We look for an effective electron mass of 0.21 mₑ, to within 0.02 mₑ, among 8 crystals of three elements, calculating the candidates one by one with LDA in SIESTA 5.4.2.

The following table summarises what earlier calculations tell us about the band gap of each candidate.

| candidate | structure | band gap (eV) |
|---|---|---|
| GaIn3O6 | R3 | 1.4 |
| In3Se2S | Cm | 0.3 |
| Zn5Te4Se | R3m | 0.8 |
| In2IBr | Cm | 0.7 |
| AlB3N4 | Cm | 4.4 |
| ZrHf3O8 | P-4m2 | 4.2 |
| Mg3H3N | Pm-3m | 3.3 |
| Al3In2As5 | C2 | 1.1 |

Previous results for crystals of three elements point to a simple trend, in which those with a larger band gap mostly also have a larger effective electron mass. The choice of candidates follows this trend.

We start with In3Se2S, which gives 0.07 mₑ. Since this falls short, the next candidate should have a larger band gap. We take Al3In2As5, with 1.1 eV, and get 0.07 mₑ. Too low, so we move to a larger band gap and try GaIn3O6 (1.4 eV). Its result is 0.17 mₑ. That is too low, so next comes a crystal with a larger band gap: Mg3H3N, whose band gap is 3.3 eV. It gives 0.32 mₑ. No untried candidate has a band gap between 1.4 eV and 3.3 eV, which is where the results so far and the search rule place the wanted crystal. The search therefore closes here, after four runs, with GaIn3O6's 0.17 mₑ as the closest result.